We look for a minimum optical phonon frequency of 160.87 cm⁻¹, to within 9.00 cm⁻¹, among 12 crystals of space group Imm2, calculating the candidates one by one with PET-OMat-S in UPET.

The following table summarises what earlier calculations tell us about the bulk modulus of each candidate.

| candidate | bulk modulus (GPa) |
|---|---|
| TiNbMo2 | 186.6 |
| In3AsP2 | 54.1 |
| Hg5Te4Se | 32.4 |
| Ga7As2P3N2 | 83.6 |
| MgCd2Se2S | 47.3 |
| HfMoP2 | 170.0 |
| Si9C | 97.0 |
| Au2GeSe3 | 54.0 |
| Ga2Se2S | 25.3 |
| TaVN2 | 334.8 |
| AlIn4AsN4 | 104.9 |
| VWN2 | 364.4 |

Within crystals of space group Imm2, earlier results show the bulk moduli and minimum optical phonon frequencies mostly rising together, with a higher bulk modulus usually meaning a higher minimum optical phonon frequency. This is what guides our choice. Starting with AlIn4AsN4, we get 43.61 cm⁻¹. To bring the result up, we choose TaVN2, whose bulk modulus is higher at 334.8 GPa. The calculation gives 273.78 cm⁻¹. Going by a linear estimate through the last two results, the target lies at a bulk modulus near 222.0 GPa. Among the remaining crystals, TiNbMo2 is closest with 186.6 GPa, and it gives 161.92 cm⁻¹. This is the crystal we were looking for, and the search ends here.